We go through 11 crystals of space group R3m one at a time, computing the elastic constant C11 with PBE+D3 in CP2K, until one lands within 4 GPa of 157 GPa.

For each candidate, the volume per atom is already known from earlier calculations. The table collects these values.

| candidate | volume per atom (Å³) |
|---|---|
| Cd5Hg2TeS6 | 27.0 |
| BiSbSe3 | 28.2 |
| In2TeSe | 33.3 |
| Ga2TeSe | 28.2 |
| Al2TeSe | 28.4 |
| InAlSb2 | 32.7 |
| GaBSbAs | 20.9 |
| Al2SeS | 23.4 |
| SiSnC2 | 13.9 |
| HgPbSe2 | 32.3 |
| BiSbTe2Se | 32.5 |

Earlier results for crystals of space group R3m show that those with a larger volume per atom mostly have a lower elastic constant C11. This guides the choice of candidates.

1. Ga2TeSe goes first, with an elastic constant C11 of 77 GPa.
2. The result lies below the target. Next is Al2SeS, whose volume per atom is smaller (23.4 Å³), and it yields 102 GPa.
3. Too low. We pick GaBSbAs with a smaller volume per atom of 20.9 Å³ and obtain 156 GPa.

This is the crystal we want, and the search ends.